Screening films that contain tantalum by density of states near the Fermi level

Which of 11 films that contain tantalum has a density of states near the Fermi level of 0.481 states/eV per atom, within 0.030 states/eV per atom? You calculate the density of states near the Fermi level for one candidate at a time with PBEsol in the unnamed code.

The following table shows, for each candidate, the mean nearest-neighbour distance that earlier calculations report.

```
candidate       crystal structure                     film  mean nearest-neighbour distance (Å)
Ta2VC3(010)                  Immm                   10.9 Å                                 2.11
TaMo3N4(10-10)                  –    7 Å, N at the surface                                 2.11
TiTaCN(11-20)                 R3m                    7.7 Å                                 2.07
TaMo2(100)                   Fmmm                    6.3 Å                                 2.58
ZrTaC2(010)                  C2/m                    4.8 Å                                 2.18
Ta5Nb3Pd(100)                   –  10 Å, Nb at the surface                                 2.71
TaAlCo2(110)              Heusler                    8.3 Å                                 2.46
Ta2C(11-20)                  R-3m                    4.6 Å                                 2.09
TaGe2(0001)                P6_222                   17.9 Å                                 2.62
Ta2NbC3(001)                 Immm                    4.7 Å                                 2.17
TiTa2Si2(100)              P4/mbm                    6.6 Å                                 2.51
```

Past results for films that contain tantalum guide the search. In these crystals a larger mean nearest-neighbour distance mostly means a higher density of states near the Fermi level.

The search begins with Ta5Nb3Pd(100). The calculation yields a density of states near the Fermi level of 1.141 states/eV per atom.

To bring the value down, you take ZrTaC2(010), with a smaller mean nearest-neighbour distance (2.18 Å), and obtain 0.438 states/eV per atom.

That is too low, so the next candidate has a larger mean nearest-neighbour distance: TaAlCo2(110), with 2.46 Å. It gives 0.855 states/eV per atom.

After three runs, the search stops. The results and the search rule put the mean nearest-neighbour distance of the wanted crystal between 2.18 Å and 2.46 Å. No untried candidate falls in this window, so the search returns no crystal. Of all results, ZrTaC2(010) comes closest, with 0.438 states/eV per atom.